Which biaxial strain in the (100) plane gives the wanted density for PdPt3Si3Ge (Pm)

Target: a density of 11.04 g/cm³ for PdPt3Si3Ge (Pm), within 0.03 g/cm³. The setting to vary is the biaxial strain in the (100) plane. All runs use PET-OMat-S in UPET. The search is limited to 0, +1.5, +3 and +4.5 %. Runs cannot be made at any other setting.

The first run is at 0 %. It gives 11.26 g/cm³.

So far the result is too high. Since stretching a crystal usually lowers its density, the search moves to +3 %. That run gives 10.99 g/cm³.

The results at 0 % and +3 % bracket the target. So +1.5 %, which lies between, is tried next. It gives 11.12 g/cm³.

+1.5 % and +3 % are neighbouring settings. The target of 11.04 g/cm³ lies between their results. Neither result is within the tolerance. The closest is +3 %, at 10.99 g/cm³. A straight line between the two results reaches the target at about +2.4 %.